Calculations with PET-MAD-S 1.6 in UPET 0.3.1 are used to locate the pressure at which the maximum zone-centre phonon frequency without LO shift of Ti4CN3 (Pm-3m) reaches 585.9 cm⁻¹ to within 2.0 cm⁻¹. Runs are limited to 0, 2.5, 5, 7.5 and 10 GPa, and no intermediate settings are available.

A first calculation is made at 0 GPa and gives 569.4 cm⁻¹. A value that is too low at the outermost setting leaves only one direction for the search. The next run therefore used 2.5 GPa, and the value obtained was 577.9 cm⁻¹. Drawing a straight line through the two most recent points gives about 4.9 GPa for the target. The closest setting we can use is 5 GPa, and it yields 586.3 cm⁻¹. This lies within the tolerance, and the search is complete after three runs in total.